At which strain along [0001] under uniaxial stress does the mean nearest-neighbour distance of Al3AsP2 (P3m1) come to 2.378 Å, within 0.001 Å? This is answered with calculations in GPAW 26.7.0, using PBEsol. Calculations are available only at -1.5, -0.75, 0, +0.75 and +1.5 %.

At 0 %, the first run gives 2.384 Å.

The last value was too high. It is known that stretching a crystal usually moves its atoms apart. We therefore try -1.5 %. With this setting the result is 2.372 Å.

A straight line through the two latest runs suggests about -0.75 %. The run is made at -0.75 %, the closest available setting. It gives 2.378 Å.

This is within the tolerance of the target. The search stops here.